To find the biaxial strain in the (0001) plane at which the band gap of BaSrTi2O6 (R3m) comes to 1.98 eV within 0.01 eV, we ran PBEsol+SOC calculations in the unnamed code. Only the settings -2, -1, 0, +1 and +2 % were available for the runs.

At 0 %, the first calculation gave 2.12 eV. Too high. With only one point the direction was unclear, so we ran a second calculation at -1 %, which gave 2.05 eV. Following a straight line through the last two points, the target should be reached near -2.0 %. We used -2 %, the nearest available setting, and obtained 1.98 eV. This was close enough to 1.98 eV, which ended the search after three runs.